In this example we had 8 copper vacancies and wanted to find one with a defect formation energy of 1.231 eV, within 0.040 eV. We calculated the defect formation energy with PET-OMAD-S in UPET, one candidate at a time. The maximum shift of a host atom of each candidate was already known from earlier calculations. We listed these values in the table below.

| candidate | crystal structure | defect | max. shift of a host atom (Å) |
|---|---|---|---|
| ZnCu7 | P2/m | Cu vacancy (site 3 of 5), cell of 31 atoms | 0.03 |
| Mg6CuSb | Amm2 | Cu vacancy, cell of 31 atoms | 0.13 |
| GaCu6Sn | P-6m2 | Cu vacancy (site 2 of 2), cell of 23 atoms | 0.13 |
| ZnCu3 | P-6m2 | Cu vacancy (next to 9 Cu and 3 Zn), cell of 35 atoms | 0.04 |
| YAl8Cu4 | I4/mmm | Cu vacancy, cell of 25 atoms | 0.07 |
| CuPd7 | Fm-3m | Cu vacancy, cell of 31 atoms | 0.01 |
| Cu4SbAs | P4mm | Cu vacancy (next to 2 As, 8 Cu and 2 Sb), cell of 23 atoms | 0.61 |
| Cu3Ag | Cu3Au type | Cu vacancy, cell of 31 atoms | 0.12 |

We used a trend seen in earlier results for copper vacancies: those with a larger maximum shift of a host atom mostly had a lower defect formation energy. This guided which candidate we picked. The first candidate was the Cu vacancy in Mg6CuSb, and its defect formation energy came out as 0.177 eV. We were below the target. Following the rule of thumb, we tried the Cu vacancy in ZnCu7, whose maximum shift of a host atom of 0.03 Å is smaller. The result was 1.207 eV. This crystal met the target of 1.231 eV within the tolerance, so we stopped.